Finding a target density among crystals of two elements

Among 10 crystals of two elements, I looked for one with a density of 3.8 g/cm³ to within 0.3 g/cm³, running PBEsol in the unnamed code on one candidate after the other.

Here is the mean atomic mass for all candidates, which was known beforehand.

```
candidate,structure,mean atomic mass (u)
Al12W,Im-3,39
PbTe,rock salt,167
MoS,rock salt,64
PbO,Pbcm,112
SrSi,Cmcm,58
RbCl,Immm,60
VIr,P4/mmm,122
LuSe,rock salt,127
HfO3,P2_1/m,57
TaSb,WC type,151
```

Among crystals of two elements, a higher mean atomic mass has mostly gone with a higher density in earlier results, so the next candidate is chosen accordingly.

I started with HfO3 and got a density of 7.9 g/cm³. The result is above the target, so I moved to a crystal with a lower mean atomic mass, namely Al12W at 39 u. It gives 3.9 g/cm³. With this result inside the tolerance, the search is complete after two runs.